We search for the thickness of a film with (001) faces at which the minimum direct gap of HfO2 (I4_1/amd) equals 3.64 eV within 0.02 eV, using PW91 in VASP. The geometries are those obtained by relaxing each crystal with PBE. Runs can only be done at 5.3, 7.9, 10.6 and 13.2 Å. Nothing in between is available.

The search begins at 7.9 Å, with a result of 3.75 eV. The first value lies above the target. Which way to move is not yet known, so a second run follows at 5.3 Å, with 3.90 eV. Wrong direction: the next setting is 13.2 Å, on the opposite side, and it yields 3.59 eV. The runs at 7.9 Å and 13.2 Å fall on either side of the target. A run at 10.6 Å, between the two, yields 3.63 eV. The target of 3.64 eV is met within the tolerance, and the search finishes after four runs.